The maximum atomic spin moment of films that contain manganese and a search for a target value

Here the question is which of 9 films that contain manganese has a maximum atomic spin moment of 3.987 μB, within 0.050 μB. To answer it, I calculate the maximum atomic spin moment with WC in SIESTA, one crystal at a time. The crystal structures used here had already been relaxed with PBE. The following table lists the density of states near the Fermi level for every candidate, as known from earlier calculations.

```
candidate        crystal structure                    film  DOS within 0.2 eV of the Fermi level (states/eV per atom)
MnGeSn(100)                 P4/nmm                   6.5 Å                                                        0.7
Mn2Fe3B5(010)                    –  7 Å, Mn at the surface                                                        0.7
MnAlNiPd(110)                 P4mm                   8.3 Å                                                        0.5
MnNiTe2(10-10)               P-3m1                   7.0 Å                                                        0.6
VMnO4(100)                  Pmn2_1                   7.2 Å                                                        0.2
MnNi2Sn(110)               Heusler                   8.6 Å                                                        0.6
Mn2BiSb(11-20)               P-6m2                   8.4 Å                                                        0.6
MnCoP(010)                    Pnma                   6.9 Å                                                        0.7
MnFe2CoNi2(001)               P2/m                   6.1 Å                                                        0.7
```

Within films that contain manganese, the earlier data show that a higher density of states near the Fermi level usually means a smaller maximum atomic spin moment. This guides which crystal I look at next.

I begin the search with MnFe2CoNi2(001) and obtain a maximum atomic spin moment of 3.267 μB. The result lies below the target. Next I take MnAlNiPd(110), with a lower density of states near the Fermi level of 0.5 states/eV per atom, and obtain 4.216 μB. The result lies above the target. Next I take MnNiTe2(10-10), with a higher density of states near the Fermi level of 0.6 states/eV per atom, and obtain 3.979 μB. That matches the target of 3.987 μB, and I stop after three runs.